Among 12 crystals of two elements we look for a crystal whose linear thermal expansion coefficient at 300 K is 18.9 ×10⁻⁶/K to within 0.6 ×10⁻⁶/K. Each candidate is calculated separately with PBEsol, using VASP. The table below gives the Debye temperature of every candidate, taken from earlier calculations.

| candidate | structure | elastic Debye temperature (K) |
|---|---|---|
| BaSr | CsCl type | 116.9 |
| LaBr3 | P6_3/m | 189.1 |
| VPt2 | Immm | 381.9 |
| BP | zinc blende | 1065.9 |
| VMo | Cmmm | 429.7 |
| RuB2 | Fddd | 805.0 |
| YGa2 | P6/mmm | 369.8 |
| TiAl2 | Cmcm | 563.2 |
| BaSi2 | P4_332 | 323.2 |
| BeO | P4_2/mnm | 1139.9 |
| PtRe | Pmma | 357.1 |
| V2Al | I4/mmm | 597.9 |

For crystals of two elements, earlier results suggest that a higher Debye temperature usually comes with a smaller linear thermal expansion coefficient at 300 K, so the choice follows that trend.

1. The calculation for RuB2, the first candidate, gives a linear thermal expansion coefficient at 300 K of 4.6 ×10⁻⁶/K.
2. The value is too low. Moving to a lower Debye temperature, we calculate BaSr, whose Debye temperature is 116.9 K, and obtain 22.7 ×10⁻⁶/K.
3. Joining the last two results by a straight line gives a Debye temperature of about 261.4 K for the target. Among those left, BaSi2 is closest, at 323.2 K, and it gives 11.1 ×10⁻⁶/K.
4. A straight line through the last two results puts the target at a Debye temperature of about 184.5 K. Of the remaining candidates, LaBr3 comes nearest (189.1 K) and gives 19.1 ×10⁻⁶/K.

This crystal is the one sought, and the search ends.